This entry searches 11 crystals that contain tin for one with a maximum zone-centre phonon frequency without LO shift of 866.3 cm⁻¹, within 30.0 cm⁻¹. Candidates are calculated one by one with PET-OMat-S in UPET.

The mean atomic mass of each candidate is already known:

| candidate | structure | mean atomic mass (u) |
|---|---|---|
| Zn2GeSnAs4 | I-4 | 77.7 |
| CuAuSn2 | P3m1 | 124.5 |
| Si7Ge8Sn | Pm | 56.0 |
| Ge2SnS3 | Immm | 60.0 |
| CuAuPd4Sn2 | Pmmm | 115.5 |
| CuAg2Sn | Heusler | 99.5 |
| MgSn | rock salt | 71.5 |
| Si3Sn2C3 | Pm | 44.7 |
| NiCuSn | P3m1 | 80.3 |
| SnO2 | P6_222 | 50.2 |
| Si2SnC3 | P6_3mc | 35.2 |

For crystals that contain tin, earlier results indicate that the maximum zone-centre phonon frequency without LO shift is mostly lower where the mean atomic mass is higher. The search uses this to decide which candidate to try.

Si3Sn2C3 is calculated first. It gives 1070.9 cm⁻¹. Above the target. A higher mean atomic mass is needed, so Ge2SnS3 comes next, with 60.0 u. Its result is 200.7 cm⁻¹. A linear estimate from the last two results gives a mean atomic mass of about 48.3 u. The nearest candidate left is SnO2 (50.2 u). Result: 859.8 cm⁻¹. That matches 866.3 cm⁻¹. Search done after three runs.